We sought the pressure at which the lattice parameter a of Ge3C (P3m1) reaches 3.48 Å to within 0.01 Å, using LDA calculations in GPAW. Runs are available at 0, 4, 8 and 12 GPa and at no other settings.

At 0 GPa, the initial run gave a value of 3.58 Å. The value obtained so far was too high. Since pressure usually shortens the lattice parameters, the next run used 4 GPa, which gave 3.52 Å. From a linear estimate through the last two runs, the target should be reached at roughly 6.7 GPa. At 8 GPa, the closest accessible setting, the value was 3.48 Å. The result is within the tolerance, and no further runs were needed. In total the search took three runs.